## Finding a target band gap among crystals of space group P-4m2 that contain oxygen

The aim is to find, among 13 crystals of space group P-4m2 that contain oxygen, one with a band gap of 2.411 eV, within 0.200 eV. Candidates are calculated one by one with PBE in SIESTA.

The table lists the volume per atom of every candidate, taken from earlier calculations.

| candidate | volume per atom (Å³) |
|---|---|
| YNbO4 | 11.76 |
| BiVO4 | 12.40 |
| NbInO4 | 11.74 |
| ZrHf3O8 | 11.43 |
| Hf3SnO8 | 11.62 |
| ZrHfO4 | 11.49 |
| CdCuO2 | 12.19 |
| BiSbO4 | 13.63 |
| TaAlO4 | 10.07 |
| CdCoO2 | 13.93 |
| GeSn3O8 | 13.93 |
| HfGeO4 | 10.98 |
| Mn3IrO | 12.42 |

Among crystals of space group P-4m2 that contain oxygen, a larger volume per atom mostly goes with a smaller band gap, according to earlier results. The search uses this.

The first candidate is ZrHf3O8, with a calculated band gap of 4.245 eV. The value is above the target, so Mn3IrO comes next. Its volume per atom, 12.42 Å³, is larger, and its result is 0.000 eV. Joining the last two results by a straight line, the target corresponds to a volume per atom near 11.86 Å³. Next is YNbO4, at 11.76 Å³, giving 1.581 eV. The straight line through the last two results reaches the target at a volume per atom of about 11.41 Å³, and ZrHfO4 (11.49 Å³) is closest among those left. It gives 4.154 eV. A linear estimate from the last two results gives a volume per atom of about 11.67 Å³. The closest remaining candidate is Hf3SnO8 (11.62 Å³), which yields 2.192 eV. Outcome: none. Interval for the volume per atom, from the results and the search rule: 11.49 Å³ to 11.62 Å³. Untried candidates in that interval: none. Closest result: Hf3SnO8, 2.192 eV.